# What shear strain between [001] and [110] gives GaAs (zinc blende) the mean nearest-neighbour distance we want?

The question here is which shear strain between [001] and [110] brings the mean nearest-neighbour distance of GaAs (zinc blende) to 2.4337 Å, within 0.0020 Å. We answer it with N12-SX calculations in VASP. Only 0, +2.25, +4.5 and +6.75 % are available as settings for the runs.

The search opens at +2.25 %, with a result of 2.4527 Å. That lies above the target. To see which way to go, a second run is made at +4.5 %, and it gives 2.4409 Å.

On a straight line through the last two points, the target sits at about +5.9 %. The closest setting available is +6.75 %, with a result of 2.4289 Å. No setting hits the target. The target of 2.4337 Å lies between the results for +4.5 % and +6.75 %, two neighbouring settings, yet neither comes within the tolerance. The closest is +6.75 %, at 2.4289 Å. A straight line between the two results would reach the target at about +5.9 %.

Here is the full list of runs, set out in the order in which they were made.

```
strain (%)  mean nearest-neighbour distance (Å)
2.25                                     2.4527
4.5                                      2.4409
6.75                                     2.4289
```